**Locating a crystal with a chosen formation energy among crystals that contain titanium**

Among 10 crystals that contain titanium, we seek one whose formation energy equals -1.74 eV/atom within 0.07 eV/atom. The formation energy is computed with PET-OMat-S in UPET, for a single candidate per run.

Previous calculations provide the mean nearest-neighbour distance of all candidates, and we summarise them in the table that follows.

```
candidate   structure  mean nearest-neighbour distance (Å)
TiNiWMoGe8         Pm                                2.581
Ti2MoN3         P-3m1                                2.126
TiIn          WC type                                3.014
ZrHfTi2N4        P2/m                                2.189
TiRu             Imma                                2.614
TiCoIr2          P4mm                                2.526
TiRuP           P-62m                                2.460
Ti2Mo2CN3        P3m1                                2.160
HfTi4N5          I4/m                                2.112
Ti2TaNbSi8       Pmm2                                2.519
```

The choice is guided by earlier results for crystals that contain titanium. In those, crystals with a larger mean nearest-neighbour distance mostly show a higher formation energy. The first candidate is TiCoIr2. Its formation energy comes out as -0.22 eV/atom. That is too high, so a crystal with a smaller mean nearest-neighbour distance is next: HfTi4N5, with a mean nearest-neighbour distance of 2.112 Å. It gives -1.78 eV/atom. The search is complete: this is the crystal we were after, found after two runs.